### Looking through films with (11-20) faces for a set ionisation energy

The task is to find, among 14 films with (11-20) faces, one with an ionisation energy of 7.32 eV, give or take 0.09 eV. Each candidate is calculated in turn with PBE0@PBE in GPAW. A separate method, PBEsol, was used to relax the structures first. For each candidate, the band gap comes from earlier calculations. They are listed below.

| candidate | crystal structure | film | band gap (eV) |
|---|---|---|---|
| Al3GaO6(11-20) | R-3 | 4.8 Å | 5.4 |
| AlGa2N3(11-20) | P3m1 | 7.9 Å | 3.7 |
| Mg3P2(11-20) | P-3m1 | 6.2 Å | 2.0 |
| Li4PCl(11-20) | R-3m | 4.2 Å | 3.1 |
| CsRb2K3Br6(11-20) | – | 7 Å, Rb at the surface | 5.7 |
| GaAl3N4(11-20) | P3m1 | 6.3 Å | 4.5 |
| Al2GaP3(11-20) | P3m1 | 3.9 Å | 3.5 |
| Al2SbAs(11-20) | P3m1 | 8.4 Å | 2.5 |
| MgZnSe2(11-20) | R3m | 8.2 Å | 4.0 |
| GaInN2(11-20) | – | 8 Å, In at the surface | 2.4 |
| BaAg2S2(11-20) | P-3m1 | 6.5 Å | 2.9 |
| ZnCdTe2(11-20) | R3m | 8.9 Å | 3.1 |
| MgZnO2(11-20) | R-3m | 7.5 Å | 3.3 |
| MgZn2SeS2(11-20) | P3m1 | 3.9 Å | 4.6 |

Among films with (11-20) faces, a larger band gap usually goes with a higher ionisation energy. The search uses this as a guide.

The search opens with BaAg2S2(11-20). Its ionisation energy is 5.02 eV.

That is too low, so the next candidate should have a larger band gap. The choice is Al3GaO6(11-20), whose band gap is 5.4 eV. It gives 8.62 eV.

The last two results define a straight line. It reaches the target at a band gap of roughly 4.5 eV. GaAl3N4(11-20), at 4.5 eV, is the nearest candidate left, and it gives 7.11 eV.

Drawing a straight line through the last two results suggests a band gap of about 4.6 eV. Next is MgZn2SeS2(11-20), which comes nearest with 4.6 eV. It returns 7.27 eV.

The result for MgZn2SeS2(11-20) is 7.27 eV, which meets the target of 7.32 eV. The search needed four runs.